At which strain along [110] under uniaxial stress does the volume per atom of Fe2CoNi (P4mm) reach 11.640 Å³, within 0.010 Å³? Calculations with PET-OMat-S in UPET answer this. We are restricted to runs at 0, +1.5, +3 and +4.5 %.

We start at 0 %. The result is 11.446 Å³.

It is known that stretching a crystal usually gives it more volume. Since the value so far is too low, this points the search toward +1.5 %, and that setting gives 11.539 Å³.

From a straight line through the two latest points, the target should be near +3.1 %. At +3 %, the nearest possible setting, we get 11.637 Å³.

This meets the target of 11.640 Å³ within the tolerance, and the search ends.

For reference, all runs from this solution are collected here in the order they were carried out.

| strain (%) | volume per atom (Å³) |
|---|---|
| 0 | 11.446 |
| 1.5 | 11.539 |
| 3 | 11.637 |